Searching crystals of space group R3m for one with a wanted longitudinal speed of sound

To find, among 11 crystals of space group R3m, the one with a longitudinal speed of sound of 3.376 km/s, within 0.100 km/s, I calculated the candidates one by one using PBE in VASP. The mean atomic mass was known beforehand for all candidates, and I have listed it in the table below.

```
candidate   mean atomic mass (u)
Al4SbAsP2                     46
ZnAlInS4                      48
NaLiBrCl                      36
AlInO3                        38
ZnCd3Te3Se                   108
InAlSb2                       96
AlAsO3                        30
Al4Sb2AsP                     57
Mg2AsBr                       51
Al4InAs2P3                    47
NaScPBr                       45
```

Among crystals of space group R3m, a higher mean atomic mass has mostly gone with a lower longitudinal speed of sound in earlier results, which helped decide which candidate to try.

1. My first choice was Al4SbAsP2, and its longitudinal speed of sound turned out to be 6.101 km/s.
2. To bring the value down, the next candidate needed a higher mean atomic mass, so I took InAlSb2 (96 u), which gave 3.903 km/s.
3. A straight line through the last two results puts the target at a mean atomic mass of about 108 u. Of the crystals left, ZnCd3Te3Se comes nearest, at 108 u, and it gave 3.310 km/s.

That makes this crystal the one being looked for, and the search stops here.